### Dependence of the mean nearest-neighbour distance of ZnHgSeS (P3m1) on the biaxial strain in the (0001) plane

Which biaxial strain in the (0001) plane brings the mean nearest-neighbour distance of ZnHgSeS (P3m1) to 2.469 Å, within 0.001 Å, was established by successive Stillinger-Weber calculations with LAMMPS 22 Jul 2025. Only the settings -0.8, 0, +0.8 and +1.6 % can be examined, as the runs are restricted to these values.

The first calculation, at 0 %, gives 2.459 Å.
It is known that stretching a crystal usually moves its atoms apart. As the result so far was too low, the search continued with +0.8 %, yielding 2.464 Å.
According to a linear estimate from the last two runs, the target lies near +1.60 %. At +1.6 %, the nearest setting available, the calculation yields 2.469 Å.
This lies within the tolerance, and the search ended there.